Which biaxial strain in the (0001) plane gives Al5As4P (R3m) the wanted minimum direct gap

For Al5As4P (R3m), we vary the biaxial strain in the (0001) plane and calculate the minimum direct gap with TPSS in VASP until it meets 2.05 eV, within 0.03 eV. Before these calculations, we relax all crystal structures with PBE. The available runs cover 0, +1, +2 and +3 % and no other settings.

We start at +3 % and obtain 1.62 eV. The opening run at the extreme setting falls short of the target. This leaves settings on one side only, and +2 % comes next, with a result of 1.82 eV. A straight line through the two latest results meets the target near +0.9 %, so the next run uses +1 % and returns 2.04 eV. This value falls within the tolerance, and the search concludes.